Finding a target density of states near the Fermi level among crystals that contain hafnium

This search looked among 12 crystals that contain hafnium for one with a density of states near the Fermi level of 0.72 states/eV per atom, within 0.02 states/eV per atom. Candidates were calculated one after another using PBE in VASP.

The table below lists the mean nearest-neighbour distance of the candidates, taken from earlier calculations.

| candidate | structure | mean nearest-neighbour distance (Å) |
|---|---|---|
| HfIr3 | Cu3Au type | 2.8028 |
| ScHfCo2 | Heusler | 2.7222 |
| Hf3Al2Pb3C2 | P-4m2 | 2.4865 |
| ZrHf3N4 | R-3m | 2.2621 |
| Hf2PC | R-3m | 2.4142 |
| Hf3CoRu2As3 | Amm2 | 2.5412 |
| HfPd5 | F-43m | 2.7403 |
| Hf2AlNi2 | P4/mbm | 2.5941 |
| HfNbN2 | R-3m | 2.2295 |
| Cs2BaHfS4 | P-3m1 | 2.9863 |
| HfCo2PtSi4 | Pm | 2.3739 |
| HfTaN | P4/nmm | 2.2050 |

In earlier results for crystals that contain hafnium, those with a larger mean nearest-neighbour distance mostly also had a higher density of states near the Fermi level, and this trend guided the search.

1. ZrHf3N4 was taken as the first candidate. Its density of states near the Fermi level was 0.30 states/eV per atom.
2. Since the value was too low, HfIr3 was calculated next, as its mean nearest-neighbour distance of 2.8028 Å was larger. The result was 0.71 states/eV per atom.

This crystal met the target of 0.72 states/eV per atom and was therefore the one sought.